The question is which of 8 crystals of space group R-3m that contain fluorine has a density of 5.022 g/cm³, to within 0.200 g/cm³. We answer it with r2SCAN calculations in VASP, one candidate at a time.

The table below lists the mean atomic mass of each candidate, which is known beforehand.

| candidate | mean atomic mass (u) |
|---|---|
| NaHF2 | 15 |
| KHF2 | 20 |
| Cs4CdNi3F12 | 52 |
| SrPbF4 | 62 |
| CaPbF4 | 54 |
| BaPbF4 | 70 |
| BaCaF4 | 42 |
| BaSnF6 | 46 |

The choice follows a trend from earlier results for crystals of space group R-3m that contain fluorine: those with a higher mean atomic mass mostly show a higher density.

1. Starting with Cs4CdNi3F12, we find a density of 5.228 g/cm³.
2. Since the result is too high, the next candidate has a lower mean atomic mass. For BaSnF6 (46 u), we obtain 5.090 g/cm³.

This crystal is the one sought, and the search ends.